**Finding the biaxial strain in the (0001) plane that gives SiGe (R-3m) a chosen minimum direct gap**

For SiGe (R-3m), I searched for the biaxial strain in the (0001) plane that gives a minimum direct gap of 0.29 eV within 0.01 eV, using calculations with PBE in GPAW. The settings available to me were -2, -1, 0 and +1 %, and no others.

My first run, at 0 %, gave 0.40 eV. Since the result was too high and a single run did not show the direction, I ran a second calculation at +1 %, which gave 0.29 eV. That is close enough to the target of 0.29 eV, and the search ended after two runs.